Selection from crystals of space group P3m1 on the basis of elastic constant C13

The aim was to find which of 8 crystals of space group P3m1 has an elastic constant C13 of 168 GPa to within 5 GPa. Candidates were calculated one after another with MACE at the MACE-MPA-0 level.

For each candidate, the volume per atom obtained in earlier calculations is summarized in the table below.

\begin{tabular}{lr}
\hline
candidate & volume per atom (Å³) \\
\hline
AlNiRh & 13.0 \\
AlGa5As5P & 23.2 \\
NbCrN2 & 11.4 \\
Si3Sn & 24.0 \\
HfTa4NbC2N4 & 11.2 \\
LuScAl2O6 & 12.1 \\
Co3Cu2Ru & 11.9 \\
NiRh2Ru & 13.3 \\
\hline
\end{tabular}

The choice of the next candidate was based on earlier results for crystals of space group P3m1, according to which a larger volume per atom is mostly accompanied by a lower elastic constant C13.

1. The search was started with Co3Cu2Ru, giving 106 GPa.
2. Since the value fell short of the target, HfTa4NbC2N4, with a smaller volume per atom of 11.2 Å³, was calculated next, yielding 167 GPa.

Since this result lies within the tolerance, the search was concluded with this crystal.